Search over share of N replaced by P for a wanted density of Hf5CN4 (I4/m)

At which share of N replaced by P would the density of Hf5CN4 (I4/m) come to 10.009 g/cm³, within 0.200 g/cm³? This was determined by PBE calculations in CP2K. The set of settings at which runs could be made was restricted to 0, 25, 50, 75 and 100 %.

The first run, at 50 %, gave 11.515 g/cm³.

Being too high, the first result alone did not indicate which way to move. A second run at 100 % gave 10.121 g/cm³.

With the result within the tolerance around the target of 10.009 g/cm³, the search was complete after two runs.